At which biaxial strain in the (001) plane does the volume per atom of Zr2HfTaMo2 (Imm2) come to 19.78 Å³, to within 0.04 Å³? Calculations with SevenNet-l3i5 in SevenNet 0.13.0 are used to answer this. Calculations are available only at the following settings: -3, -1.5, 0, +1.5 and +3 %.

Starting at 0 %, the value obtained is 19.57 Å³.

So far the result is too low. It is known that stretching a crystal usually gives it more volume. The search therefore moves to +1.5 %, which yields 19.77 Å³.

The target is thus met at +1.5 %, with a value of 19.77 Å³. The search took two runs.